We ask what thickness of a film with (0001) faces brings the minimum direct gap of MgSnO3 (R-3) to 3.302 eV, allowing a deviation of 0.020 eV. The answer is sought through calculations with PBEsol in GPAW. Runs are possible at no settings other than 4.7, 9.4, 14.1 and 18.8 Å, so the question can be answered only to within the spacing of this set.

The search opens with a run at 14.1 Å, which gives 3.024 eV. The value so far lies below the target, but one run alone does not reveal the direction in which to move, so a second is made at 4.7 Å, giving 3.304 eV. With this value inside the tolerance, the search comes to an end.